The aim is to find the biaxial strain in the (001) plane at which BeS2 (Cccm) has a density of 1.89 g/cm³, within 0.01 g/cm³. Method: PET-OMat-S in UPET 0.3.1. Calculations can be done at 0, +1.5, +3 and +4.5 % and at no other setting.

Starting at 0 % gives 1.92 g/cm³.

The value so far is too high. Since stretching a crystal usually lowers its density, the next setting is +3 %. It gives 1.85 g/cm³.

A linear estimate from the last two runs puts the target near +1.3 %. The closest setting, +1.5 %, gives 1.88 g/cm³.

The result lies within the tolerance, so no further run is needed.